## BeAl (WC type) and the pressure needed for a target volume per atom

To find where the volume per atom of BeAl (WC type) comes to 12.05 Å³, within 0.04 Å³, we vary the pressure and calculate each setting with LDA in Quantum ESPRESSO 7.5. We can compute the crystal only at 0, 2, 4, 6 and 8 GPa.

Starting at 0 GPa, we get 12.28 Å³. The value so far is too high. Since pressure lowers the volume per atom, the next run moves to 2 GPa, which gives 12.04 Å³. The value falls inside the tolerance around the target, which ends the search after two runs. If we interpolate between the runs, the setting for exactly 12.05 Å³ is about 1.92 GPa.